### Exercise: the mean nearest-neighbour distance of CuPt (P4/mmm) as a function of the pressure

The task in this exercise is to find the pressure that brings the mean nearest-neighbour distance of CuPt (P4/mmm) to 2.600 Å, to within 0.003 Å, using MEAM as implemented in LAMMPS. Calculations are available only at the following settings: 0, 3, 6, 9 and 12 GPa.

To start, we try 0 GPa, which gives 2.649 Å.

Physics tells us that pressure usually brings the atoms closer together. With the current value too high, the search moves to 6 GPa, which gives 2.615 Å.

From a linear estimate based on the last two results, the target lies near 8.6 GPa. At 9 GPa, the closest setting, the result is 2.600 Å.

Here the result meets the target within the tolerance, and the search is complete after three runs.